# Selecting a crystal by minimum optical phonon frequency from crystals of space group P2_13

This search looks for a crystal with a minimum optical phonon frequency of 98.41 cm⁻¹, within 3.00 cm⁻¹, among 10 crystals of space group P2_13. Each candidate in turn gets a PBEsol calculation in Quantum ESPRESSO.

Earlier calculations provide the following values of the bulk modulus for the candidates.

```
candidate  bulk modulus (GPa)
ZrSO                    143.8
GaRh                    197.0
GaPd                    158.9
TcSi                    246.8
RuSi                    228.1
AlPt                    204.3
NaO3F                    25.9
ReSi                    269.7
FeSi                    240.6
AlPd                    167.5
```

For crystals of space group P2_13, earlier results indicate that the bulk modulus and the minimum optical phonon frequency mostly rise together. The search therefore picks candidates by their bulk modulus.

The first candidate is RuSi, with a minimum optical phonon frequency of 163.24 cm⁻¹.

Since the value is too high, the next choice is GaPd, with a lower bulk modulus of 158.9 GPa. The calculation returns 100.36 cm⁻¹.

The search therefore ends with this crystal as the one sought.